The goal is a volume per atom of 10.7 Å³, within 0.6 Å³. The candidates are 14 crystals of three elements. We calculate them one after the other with PBE+U, using VASP 6.6.1. The table below lists the known mean atomic mass of each candidate.

\begin{tabular}{lrr}
\hline
candidate & structure & mean atomic mass (u) \\
\hline
GdGa3Os & Pm-3m & 111.33 \\
NaCo4F13 & I-4 & 28.09 \\
Ca4Ni3F14 & P-62m & 28.68 \\
Eu5In4Au2 & Pbam & 146.64 \\
V4Bi2O9 & Pbam & 51.05 \\
Sm3FeO6 & Cmc2\_1 & 60.29 \\
Gd2Ru2O7 & I4\_1/amd & 57.15 \\
RbMn2F7 & Cmmm & 32.83 \\
CoNi2F6 & P4\_2/mnm & 32.26 \\
Cr2Si2O7 & C2/m & 24.74 \\
MnCo6O8 & R-3m & 35.77 \\
Gd2Ga9Rh3 & Cmcm & 89.34 \\
Y3CoO6 & Cmc2\_1 & 42.16 \\
Eu5Zn2Re3 & I2\_13 & 144.92 \\
\hline
\end{tabular}

Among crystals of three elements, the volume per atom is mostly larger where the mean atomic mass is higher. This is known from earlier results. We choose candidates with it in mind. First we calculate RbMn2F7. Its volume per atom is 15.2 Å³. Too high. We move to a lower mean atomic mass and choose Cr2Si2O7, whose mean atomic mass is 24.74 u. The result is 10.9 Å³. The search ends here, after two runs. This is the crystal we looked for.